At what biaxial strain in the (001) plane does the maximum zone-centre phonon frequency without LO shift of SiC3 (P-4m2) reach 1037 cm⁻¹, within 3 cm⁻¹? Calculations with PBEsol in VASP answer the question. Runs were possible at a fixed set of values, namely -2, -1, 0, +1 and +2 %.

A first run at +2 % returns 1026 cm⁻¹. Starting at one end of the range gave a value below the target. The search can now only go in one direction. It continues with 0 %. The result there is 1051 cm⁻¹. Following a straight line through the last two points leads to about +1.1 %. The nearest setting on offer is +1 %, and it yields 1038 cm⁻¹. It lies within the tolerance of the target. No further run is needed.